**Finding a crystal with the wanted surface energy among films with (110) faces**

Which of these 8 films with (110) faces reaches a surface energy of 2.764 J/m², within 0.060 J/m²? We find out by running PBEsol in VASP on one candidate after another. Earlier calculations give us the mean nearest-neighbour distance of every candidate, listed below.

| candidate | crystal structure | film | mean nearest-neighbour distance (Å) |
|---|---|---|---|
| WMoSi4(110) | Cmme | 3.9 Å | 2.400 |
| YZnPt(110) | I4mm | 7.5 Å | 2.721 |
| ZnCoRuGe(110) | F-43m | 6.2 Å | 2.466 |
| PbBi(110) | P4/mmm | 4.9 Å | 3.193 |
| W2MoSi6(110) | I4/mmm | 4.5 Å | 2.521 |
| TiRuTe(110) | half-Heusler | 6.4 Å | 2.531 |
| ZnO(110) | zinc blende | 8.1 Å | 1.920 |
| ZrGaCo2(110) | Heusler | 6.3 Å | 2.492 |

Earlier results for films with (110) faces show that those with a larger mean nearest-neighbour distance mostly have a lower surface energy. We use this to guide the choice.

First up is YZnPt(110), with a surface energy of 0.958 J/m². That is too low, so next we take a crystal with a smaller mean nearest-neighbour distance: WMoSi4(110), whose mean nearest-neighbour distance is 2.400 Å. It gives 2.802 J/m². Close enough to 2.764 J/m². This crystal is the one we were after.